Locating the strain along [001] under uniaxial stress at which AlSb (zinc blende) reaches a set density

We search for the strain along [001] under uniaxial stress that brings the density of AlSb (zinc blende) to 4.189 g/cm³, allowing 0.004 g/cm³, using PBEsol in VASP. The available runs cover -3, -1.5, 0, +1.5 and +3 % and no other settings.

The first run, at 0 %, gives 4.210 g/cm³. Setting +3 % is tried next and gives 4.167 g/cm³. The choice follows from the last result being too high, since stretching a crystal usually lowers its density. From the last two runs, a linear estimate gives +1.5 %. At +1.5 %, the closest available setting, the result is 4.188 g/cm³. That meets the target of 4.189 g/cm³ within the tolerance. The search ends after three runs.